## Finding a crystal with a wanted maximum zone-centre phonon frequency without LO shift among crystals that contain thallium

The task is to find which of 9 crystals that contain thallium comes to a maximum zone-centre phonon frequency without LO shift of 60 cm⁻¹, allowing 9 cm⁻¹. The candidates are calculated with PBE in VASP 6.6.1, one at a time. The table below lists the volume per atom of each candidate, taken from earlier calculations.

| candidate | volume per atom (Å³) |
|---|---|
| CsTlI2 (P-3m1) | 52.492 |
| TlBi2 (P6/mmm) | 32.746 |
| TlHgCl3 (cubic perovskite) | 30.342 |
| CsTlCl2 (P-3m1) | 39.217 |
| YTlO3 (R32) | 15.042 |
| AlTlSeS (P4/mmm) | 23.184 |
| TlI (zinc blende) | 62.622 |
| LuTlTe2 (R-3m) | 34.219 |
| Y3ZnTlP4 (P-43m) | 30.317 |

Among crystals that contain thallium, the maximum zone-centre phonon frequency without LO shift has mostly been found to decrease as the volume per atom becomes larger in earlier results, so this helped decide which candidate to try next.

The search starts with TlBi2, which gives 71 cm⁻¹.

Since the result is above the target, a crystal with a larger volume per atom is chosen next. This is LuTlTe2, whose volume per atom is 34.219 Å³, and it gives 133 cm⁻¹.

With LuTlTe2, the value moved away from the target instead of closer, which shows that the volume per atom does not decide everything. The search therefore continues. Since the result is above the target, a crystal with a larger volume per atom is chosen next. This is CsTlCl2, whose volume per atom is 39.217 Å³, and it gives 140 cm⁻¹.

The result for CsTlCl2 moved away from the target, against the rule of thumb, so the volume per atom is not all that counts. The search goes on from here. Since the result is above the target, a crystal with a larger volume per atom is chosen next. This is CsTlI2, whose volume per atom is 52.492 Å³, and it gives 64 cm⁻¹.

This matches the target of 60 cm⁻¹ within the tolerance, so the search among the crystals ends here.